# Finding the biaxial strain in the (100) plane that gives Ta2NbVO10 (Pm) a target volume per atom

This workflow looks for the biaxial strain in the (100) plane that brings the volume per atom of Ta2NbVO10 (Pm) to 13.60 Å³, with a tolerance of 0.03 Å³. The calculations use PBE in VASP 6.6.1. No run can be made at settings other than -1, 0, +1 and +2 %.

At +1 %, the first calculation gives 13.96 Å³. So far the value is too high. It is known that stretching a crystal usually gives it more volume, and this points to −1 % as the next setting. The run there returns 13.60 Å³. With this result inside the tolerance, the workflow stops, having used two runs in total.